### Locating the thickness of a film with (001) faces that gives BaCl2 (Pnma) a chosen mean nearest-neighbour distance

This brief seeks the thickness of a film with (001) faces that brings the mean nearest-neighbour distance of BaCl2 (Pnma) to 3.051 Å within 0.002 Å, using PBEsol in Quantum ESPRESSO 7.5. Calculations are restricted to 4.7, 9.4, 14 and 18.7 Å, with no values in between.

First run: 3.021 Å at 9.4 Å.

The value is too low. With only one run the direction is unknown, so a second run follows at 14 Å, giving 3.041 Å.

That moved towards the target but fell short. Going further, to 18.7 Å, gives 3.051 Å.

That meets the target of 3.051 Å within the tolerance, and the search stops after three runs.